**Adjusting the share of S replaced by O to bring SnS2 (Fd-3m) to a target longitudinal speed of sound**

SnS2 (Fd-3m): which share of S replaced by O gives a longitudinal speed of sound of 5.57 km/s, to within 0.06 km/s? Calculations with r2SCAN in VASP should answer this. The available settings are 0, 12.5, 50, 75 and 100 %. No runs are possible between or beyond them.

At 0 % the result is 4.46 km/s. A value below the target at the end of the range leaves only one direction open. The run with 12.5 % comes next and gives 4.63 km/s.

A straight line through the last two runs reaches the target at about 82 %. Nearest available setting is 75 %, which gives 5.35 km/s. From a linear estimate the target lies at about 94 %. The run at 100 %, as near as is available, gives 5.60 km/s. That meets the target of 5.57 km/s within tolerance. No further runs needed.